I searched for the pressure at which the shear modulus of MoC (WC type) is 231 GPa, give or take 1 GPa, using PET-OMAD-S in UPET. Keep in mind that the calculations can only be done at 0, 2.5, 5 and 10 GPa.

Starting at 0 GPa, the calculation gave 212 GPa. After the first result came back too low at an end of the range, the search could only go one way. 2.5 GPa was next in line and returned 217 GPa. A straight line through the last two runs reaches the target at about 9.5 GPa. The nearest setting available is 10 GPa, which gave 231 GPa. This lands close enough to the target of 231 GPa, and the search ended after three runs.